This search looks among 13 crystals of three elements for one whose effective hole mass equals 1.73 mₑ, within 0.10 mₑ. Candidates are calculated one after the other with r2SCAN in Quantum ESPRESSO. Before these calculations, the structures had been relaxed with a different method, PBEsol.

The table below lists the band gap of each candidate, taken from earlier calculations.

| candidate | structure | band gap (eV) |
|---|---|---|
| CrAuS2 | R-3m | 1.0 |
| BaMg2P2 | P-3m1 | 1.5 |
| Na2CrO4 | Cmcm | 3.2 |
| ZnCd2S3 | P3m1 | 1.6 |
| MgHg3S4 | Pm | 0.5 |
| CsCuS2 | Cmcm | 1.1 |
| NaBrO3 | P2_13 | 4.9 |
| K2WO4 | C2/m | 5.0 |
| HfPtSi | half-Heusler | 1.6 |
| Na3ClO | Pm-3m | 2.7 |
| Cs2Pt3S4 | Fmmm | 1.8 |
| MgCd2S3 | P3m1 | 2.0 |
| KLiS2 | P3m1 | 1.7 |

Previous results for crystals of three elements point to a common trend, in which candidates with a larger band gap mostly have a larger effective hole mass. This trend is used to pick the next candidate.

1. The first candidate is MgCd2S3, with a calculated effective hole mass of 0.45 mₑ.
2. The result is below the target. The search therefore moves to a crystal with a larger band gap, Na2CrO4 (3.2 eV), which gives 3.33 mₑ.
3. The last two results, joined by a straight line, meet the target at a band gap of about 2.5 eV. Of the remaining crystals, Na3ClO (2.7 eV) is closest. It gives 1.92 mₑ.

The search over three runs did not find the crystal it was looking for. Based on the guiding rule and the values obtained, its band gap should lie between 2.0 eV and 2.7 eV. No untried candidate falls in this window. The value closest to the aim was 1.92 mₑ, for Na3ClO.